The question is at which share of Si replaced by Ge the maximum zone-centre vibration frequency of PtSi2 (fluorite) reaches 289 cm⁻¹, within 7 cm⁻¹, and r2SCAN calculations in the unnamed plane-wave code are used to find it. Runs are only possible at 0, 37.5, 62.5, 75 and 100 %, so the answer has to come from one of those settings.

Starting at 0 %, the calculation yields 415 cm⁻¹. The first run used the setting at the very end of the range, and its result was too high, so the search continued with the settings on the only side left, beginning with 62.5 %. It gave 310 cm⁻¹. A linear estimate from the last two results points to roughly 75 %. Running at 75 %, the nearest setting to that, gives 275 cm⁻¹. The target of 289 cm⁻¹ lies between the results for 62.5 % and 75 %, which are neighbouring settings, but neither result is within the tolerance. The closest is 75 % at 275 cm⁻¹, and a straight line between the two results would reach the target at about 70 %.